Runs with PBE+SOC in VASP 6.6.1 are used to find the biaxial strain in the (001) plane at which HfRh3 (Cu3Au type) reaches a Fermi velocity of 4.33 ×10⁵ m/s. A deviation of up to 0.01 ×10⁵ m/s is accepted. All structures come from an earlier relaxation with PBEsol. Calculations can be done for -3.6, -2.4, -1.2 and 0 % and for no other setting.

The search begins with a run at −2.4 %, which gives 4.40 ×10⁵ m/s.

This lies above the target. A second run at 0 % should show which way to go. It yields 4.33 ×10⁵ m/s.

The result lies within the tolerance. No further runs are needed.